To find the biaxial strain in the (001) plane giving ZrTiO4 (Pmn2_1) a volume per atom of 18.873 Å³ (tolerance 0.030 Å³), a series of rigid-ion Morse calculations was run in LAMMPS. Permitted settings for the runs: -2, -1, 0, +1 and +2 %.

The first run, at -1 %, gives 19.223 Å³.

The current result is too high. Since stretching a crystal usually gives it more volume, the next run uses -2 %, on the side this indicates. It gives 18.877 Å³.

The result is within the tolerance, so no further runs are needed. Total: two runs.